### Choice of share of Cd replaced by Ag for a set volume per atom of Cd (fcc)

This entry seeks the share of Cd replaced by Ag at which Cd (fcc) has a volume per atom of 16.688 Å³. A deviation of 0.200 Å³ is accepted. The runs use PBEsol in VASP. Each run must use one of the settings 0, 12.5, 50, 75 and 100 %.

A first calculation at 75 % yields 17.340 Å³.
The target is lower. With one run only, the way to go is unclear. The next run is at 50 %. It gives 18.147 Å³.
Drawing a straight line through the last two results gives about 95 %. The closest setting available is 100 %. It yields 16.639 Å³.
This value counts as a match for the target of 16.688 Å³. The search ends here.

The runs are summarized below. The rows follow the sequence of calculations.

| share replaced (%) | volume per atom (Å³) |
|---|---|
| 75 | 17.340 |
| 50 | 18.147 |
| 100 | 16.639 |